The shear modulus as a criterion for choosing among crystals of four elements

We seek, among 14 crystals of four elements, a crystal whose shear modulus is 31.6 GPa, to within 3.0 GPa. Candidates are calculated one after another with MACE-MPA-0 in MACE 0.3.16.

The mean nearest-neighbour distance of each candidate has been calculated before. The table that follows reports these results.

```
candidate    structure  mean nearest-neighbour distance (Å)
Cs2InAuI6       P4/mmm                                 3.20
AlInB2O6           R-3                                 1.52
Ge2SnPb3C2        Pmm2                                 2.43
Al3Ga5As4P4        R3m                                 2.42
PdPt3Te7Se          P1                                 2.71
YScTa2O8            C2                                 1.97
MgZn2HgSe4        Pmm2                                 2.54
HfNbPb2O6         P4mm                                 2.12
LiPbIO            C2/m                                 2.20
LuSc5Ta2O14         C2                                 2.03
CeCo2SiGe         I4mm                                 2.46
Ca4BiSbO          I4mm                                 2.73
HfCoNiSi2         C2/m                                 2.37
MgWH2O5            P-1                                 1.56
```

Among crystals of four elements, a larger mean nearest-neighbour distance has in earlier results mostly gone together with a lower shear modulus. The search draws on this tendency.

A first calculation for HfCoNiSi2 gives a shear modulus of 85.7 GPa. This is too high, so a crystal with a larger mean nearest-neighbour distance comes next. It is Cs2InAuI6, with a mean nearest-neighbour distance of 3.20 Å, and it gives 7.7 GPa. The result falls short of the target. We therefore turn to Ca4BiSbO, whose mean nearest-neighbour distance of 2.73 Å is smaller. Its value is 31.2 GPa. This value is close enough to the target of 31.6 GPa. The search among the crystals ends here.